Using PBEsol in the unnamed code, we calculate the c-axis phonon-limited resistivity at 300 K of 10 crystals of space group P4/mmm that contain molybdenum one by one until one comes within 1.00 μΩ cm of 4.62 μΩ cm. We start from the Drude plasma energy of the candidates, which earlier calculations have already provided.

\begin{tabular}{lr}
\hline
candidate & Drude plasma energy (eV) \\
\hline
Ti3Rh2Mo & 3.755 \\
Cu2RuMo & 5.980 \\
CoMoSi4 & 4.035 \\
V3Mo & 7.497 \\
AlCo2Mo & 4.686 \\
TaMo3 & 7.790 \\
CuMo & 7.631 \\
PtWMo2 & 7.697 \\
TiMoGe4 & 4.332 \\
Ta2WMo3 & 7.245 \\
\hline
\end{tabular}

Among crystals of space group P4/mmm that contain molybdenum, a higher Drude plasma energy has mostly gone together with a lower c-axis phonon-limited resistivity at 300 K in earlier results, which helps guide the choice here.

Our first calculation is for CoMoSi4. The result is 41.95 μΩ cm.

That is too high. The next candidate, Cu2RuMo, has a higher Drude plasma energy (5.980 eV) and gives 90.89 μΩ cm.

Cu2RuMo does not follow the rule of thumb: its result moved away from the target. So the Drude plasma energy is not everything, and we continue. To bring the value down, we choose a crystal with a higher Drude plasma energy, namely TaMo3 (7.790 eV). The result is 4.41 μΩ cm.

The result falls inside the tolerance, so this crystal is the one we were after.